Finding the biaxial strain in the (10-10) plane that gives Al2Ga6TeSe7 (P3m1) a chosen in-plane stress

This section records a search for the biaxial strain in the (10-10) plane at which the in-plane stress of Al2Ga6TeSe7 (P3m1) equals 0.53 GPa to within 0.06 GPa. All runs used PBE+D3(BJ) in GPAW. The answer has to come from runs at -1, -0.5, +0.5 and +1 %, as I cannot run at any other setting.

At −0.5 %, the first run gives −0.35 GPa. The current value is too low. From physics, more stretching needs more tensile stress. The next setting is therefore +1 %, and there the value is 0.64 GPa.

The target lies between the results at −0.5 % and +1 %, so I ran +0.5 %, which lies between them. It gives 0.33 GPa. Between the adjacent settings +0.5 % and +1 %, the results bracket 0.53 GPa, but both miss it by more than the tolerance. The closest is +1 %, which gives 0.64 GPa. Interpolating linearly, I would expect 0.53 GPa at about +0.82 %.